The density was to come to 4.55 g/cm³, within 0.40 g/cm³, for one of 8 crystals of space group Im-3m. The candidates were calculated singly with PBEsol in the unnamed plane-wave code.

Known values of the mean atomic mass for the candidates were as follows:

| candidate | mean atomic mass (u) |
|---|---|
| Hg4Pt | 199 |
| Si | 28 |
| ZrTi15C16 | 31 |
| Si4B | 25 |
| W3Si | 145 |
| BaSr3Ti4O12 | 39 |
| Sn | 119 |
| Ge | 73 |

The choice was guided by earlier results for crystals of space group Im-3m, in which a higher mean atomic mass mostly went with a higher density. For Si, the first candidate, the density came out as 1.87 g/cm³. Being too low, the result pointed to a higher mean atomic mass. Ge (73 u) was calculated next and gave 4.21 g/cm³. This crystal met the target within the tolerance, so the search ended here.